## Searching among crystals that contain fluorine for a given density

The question is which of 12 crystals that contain fluorine reaches a density of 5.6 g/cm³, within 0.1 g/cm³. We answer it by calculating one candidate after the other with r2SCAN in VASP 6.6.1.

The table below lists the mean atomic mass of each candidate, which is already known.

\begin{tabular}{lrr}
\hline
candidate & structure & mean atomic mass (u) \\
\hline
Cs2RbBiF6 & Fm-3m & 67.43 \\
VO2F & P4/mmm & 25.48 \\
CuBiF4 & R-3m & 58.09 \\
LiScF4 & R-3m & 21.31 \\
K3LiF4 & Pm-3m & 25.03 \\
CsKAl2F8 & P-4m2 & 31.50 \\
KNiF3 & cubic perovskite & 30.96 \\
BaCdPF & P4/nmm & 74.93 \\
YF3 & ReO3 type & 36.48 \\
Na3ScCl4F2 & I4/mmm & 29.37 \\
Cs2NiF6 & Fm-3m & 48.72 \\
SnF3 & Fm-3m & 43.93 \\
\hline
\end{tabular}

Earlier results for crystals that contain fluorine show that those with a higher mean atomic mass mostly have a higher density. We use this to guide the choice.

First we calculate KNiF3 and find 4.0 g/cm³.

Too low, then, and so the next candidate should have a higher mean atomic mass. We take SnF3 (43.93 u) and find 3.5 g/cm³.

For SnF3, the result went the wrong way despite the rule of thumb. Clearly the mean atomic mass does not decide everything, and the search goes on. We fall short of the target, so the next candidate is Cs2RbBiF6, with a higher mean atomic mass of 67.43 u. Its result is 4.7 g/cm³.

This is too low, so we turn to a crystal with a higher mean atomic mass: BaCdPF, whose mean atomic mass is 74.93 u. It gives 5.5 g/cm³.

At 5.5 g/cm³, BaCdPF meets the target of 5.6 g/cm³. This ends the search after four runs.